At which biaxial strain in the (001) plane does the in-plane stress of Cs2IBr (Heusler) come to -0.230 GPa, within 0.050 GPa? This is determined by calculations with PBEsol in VASP 6.6.1. Only -1.6, -0.8, +0.8 and +1.6 % are available as settings for the runs.

The first run, at +0.8 %, gives 0.236 GPa. The result so far is too high, and more stretching needs more tensile stress. On that basis the search continues with -0.8 %, which returns -0.247 GPa. This agrees with the target within tolerance, which ends the search.